## A target work function among films that contain arsenic

This section searches 8 films that contain arsenic for a work function of 4.900 eV, with a tolerance of 0.070 eV. Each candidate is calculated in turn with PBEsol using Quantum ESPRESSO 7.5. The following table reports the mean nearest-neighbour distance of each candidate from earlier calculations.

| candidate | crystal structure | film | mean nearest-neighbour distance (Å) |
|---|---|---|---|
| Mo3AsC2(10-10) | – | 8 Å, As at the surface | 2.19 |
| K5Sr2As3(100) | I4/mmm | 8.1 Å | 3.24 |
| AlAs(001) | rock salt | 15.8 Å | 2.57 |
| Ca4SbAsO(100) | I4mm | 11.4 Å | 2.56 |
| ZrCuSiAs(100) | P4/nmm | 3.6 Å | 2.45 |
| MnPtAs(110) | half-Heusler | 6.3 Å | 2.52 |
| Al2AsN(110) | – | 8 Å, N at the surface | 2.06 |
| B5Sb2AsP2(11-20) | R3m | 5.2 Å | 1.99 |

For films that contain arsenic, earlier results indicate that the mean nearest-neighbour distance and the work function mostly move in opposite directions: a larger mean nearest-neighbour distance tends to accompany a smaller value of work function. The choice of candidates follows this.

The calculation for AlAs(001), taken first, yields 4.732 eV. This result is too low, so the next candidate has a smaller mean nearest-neighbour distance: MnPtAs(110), with 2.52 Å. It gives 4.689 eV. Contrary to the rule of thumb, MnPtAs(110) lies further from the target than the previous candidate. Other factors besides the mean nearest-neighbour distance evidently matter, and the search goes on. To raise the value, the next candidate is ZrCuSiAs(100), with a smaller mean nearest-neighbour distance of 2.45 Å. Its result is 4.763 eV. The result lies below the target. The search therefore moves to Mo3AsC2(10-10), whose mean nearest-neighbour distance is smaller at 2.19 Å, and obtains 4.964 eV. The crystal therefore meets the requirement, and no further candidate is examined.